At which biaxial strain in the (0001) plane does the volume per atom of GeS (R3m) reach 18.60 Å³, within 0.03 Å³? We answer this with LDA calculations in VASP. Calculations exist for -1.5, -0.75, 0, +0.75 and +1.5 % and for no other settings.

The first run, at 0 %, gives 18.87 Å³. The current value is too high, and stretching a crystal usually gives it more volume. We therefore try -1.5 % and get 18.61 Å³. This lies within the tolerance of the target. The search took two runs.